Calculations with r2SCAN in VASP serve to locate the share of O replaced by N at which SiO2 (C2) reaches a lattice parameter b of 7.6091 Å, within 0.0010 Å. The available settings were limited to 0, 4.17, 6.25 and 12.5 %.

With the setting at 12.5 %, the first result is 7.5939 Å.

With the first setting already at the limit of the range and its result too low, every remaining candidate lies on one side. Next in line is 4.17 %, with a result of 7.6090 Å. With this value inside the tolerance, the search stops after two runs.